Using UPET with PET-MAD-S 1.6, we calculate the density of 12 crystals that contain titanium one at a time until one comes within 0.3 g/cm³ of 6.5 g/cm³. We already know the mean atomic mass of each candidate, collected in the table below.

| candidate | structure | mean atomic mass (u) |
|---|---|---|
| ZrTi2TaSi4 | Cmmm | 60 |
| ZrTi3Si4 | Cc | 43 |
| Sc2TiAgN4 | P-6m2 | 38 |
| TiSe | WC type | 63 |
| TiIr2W | Pmm2 | 154 |
| HfTiC2 | P4/nmm | 63 |
| TiPd | R-3m | 77 |
| CaTiO3 | I4/mcm | 27 |
| HfTiAsC | P3m1 | 78 |
| TiTa3C3 | R3m | 90 |
| TiWSi2 | Pmm2 | 72 |
| TiSi4SnC4 | P3m1 | 33 |

The choice is guided by earlier results for crystals that contain titanium: those whose mean atomic mass is higher mostly have a density that is higher.

The search opens with TiPd, and its density is 8.3 g/cm³. The last result is too high, which points to a crystal with a lower mean atomic mass. For ZrTi2TaSi4, with 60 u, we get 6.3 g/cm³. It therefore matches the target of 6.5 g/cm³, and the search is complete.